The volume per atom of Ti2Nb3CrN6 (P3m1) depends on the strain along [11-20] under uniaxial stress. Which strain along [11-20] under uniaxial stress gives 10.20 Å³, within 0.01 Å³? PET-OMat-S calculations in UPET are used to find out. Runs are available only at -2, -1, 0, +1 and +2 %.

The search starts at -2 %. The result is 10.10 Å³.
The value so far is too low. Since stretching a crystal usually gives it more volume, the next setting is -1 %. It gives 10.13 Å³.
The last two runs, joined by a straight line, point to about +1.3 %. The closest available setting is +1 %, which gives 10.20 Å³.
The run at +1 % gives 10.20 Å³, which meets the target. Total: three runs.